This section asks what biaxial strain in the (111) plane brings the band gap of AlP (zinc blende) to 1.395 eV. A tolerance of 0.010 eV applies, and the calculations use PBEsol in Elk 10.4.9. The geometries used here come from an earlier relaxation with r2SCAN. The accessible settings are limited to -2.4, -1.6, -0.8 and 0 %.

Starting at 0 %, the calculation returns 1.456 eV.

The opening run, at an outermost setting, returned a value above the target. All remaining candidates lie on one side of it. The search continues with −1.6 %, which gives 1.320 eV.

Drawing a straight line through the two latest points places the target near −0.72 %. The run is made at −0.8 %, the nearest available setting, and gives 1.394 eV.

This lies within the tolerance of the target, and the search ends.